## Finding the strain along [100] under uniaxial stress that gave CaZn2Cu3 (Cmmm) a set mean nearest-neighbour distance

The question was at which strain along [100] under uniaxial stress the mean nearest-neighbour distance of CaZn2Cu3 (Cmmm) came to 2.6060 Å, within 0.0006 Å. This was answered by SevenNet-0 calculations in SevenNet. Only the settings -3, -1.5, 0, +1.5 and +3 % were available for runs.

Run 1 was made at 0 % and gave 2.6043 Å.

Too low. With only one point the direction was not known, so a second run followed at +3 %, giving 2.5891 Å.

The result moved away from the target, so the setting was changed to −3 %, on the other side. Result: 2.6088 Å.

A linear estimate placed the target at about −2.1 %. The run was made at −1.5 % instead, as the nearest possible setting, and gave 2.6059 Å.

This result was close enough to the target of 2.6060 Å, within the tolerance, and the search was finished.

All runs described above are listed below in the order they were made.

| strain (%) | mean nearest-neighbour distance (Å) |
|---|---|
| 0 | 2.6043 |
| 3 | 2.5891 |
| −3 | 2.6088 |
| −1.5 | 2.6059 |